# Target maximum zone-centre phonon frequency without LO shift across crystals of space group R3m that contain selenium

One at a time, 15 crystals of space group R3m that contain selenium are calculated with PET-MAD-S 1.6 in UPET 0.3.1 until one reaches a maximum zone-centre phonon frequency without LO shift of 186.80 cm⁻¹, within 8.00 cm⁻¹. The table lists the volume per atom for each candidate, taken from earlier calculations.

| candidate | volume per atom (Å³) |
|---|---|
| Mg5Se2S3 | 24.1 |
| Cd5Te2SeS2 | 29.8 |
| Zn5SeS4 | 20.2 |
| ZnCdSeS | 24.0 |
| InCuSe2 | 24.4 |
| NaYTeSe | 28.4 |
| InAuSe2 | 22.8 |
| Mg3Hg2SeS4 | 24.7 |
| Zn3BeSeS3 | 19.0 |
| MgHgTeSe | 31.1 |
| MgHgSe2 | 28.0 |
| Cd3PbSe4 | 31.2 |
| Ga4CdSb4Se | 28.9 |
| Mg2Cd2HgSe5 | 28.0 |
| ZnHgSeS | 24.4 |

The choice draws on earlier results for crystals of space group R3m that contain selenium: there, a larger volume per atom usually comes with a lower maximum zone-centre phonon frequency without LO shift.

First calculated is Ga4CdSb4Se: 234.68 cm⁻¹.

This is too high, so the next candidate has a larger volume per atom: MgHgTeSe, at 31.1 Å³. It gives 249.34 cm⁻¹.

Against the rule of thumb, MgHgTeSe lands further from the target. The volume per atom alone does not decide the outcome, and the search continues. Since the result lies above the target, Cd3PbSe4 comes next, with a larger volume per atom of 31.2 Å³. Its value is 189.73 cm⁻¹.

With this result, the crystal sought is found after three runs.